We determine the pressure at which Al2Ga6TeSe7 (P3m1) has a mean nearest-neighbour distance of 2.40 Å. The tolerance is 0.01 Å. Calculations use r2SCAN+D3(BJ) as implemented in VASP 6.6.1. Calculations are available only at 0, 2, 4 and 8 GPa.

At 0 GPa, the first calculation yields 2.46 Å. The current result is too high. It is known that pressure usually brings the atoms closer together. This points to 4 GPa, which yields 2.43 Å. The last two runs define a straight line. This line meets the target at about 8.0 GPa. We use 8 GPa, the nearest available setting, and obtain 2.40 Å. This agrees with the target within the tolerance, and the search ends.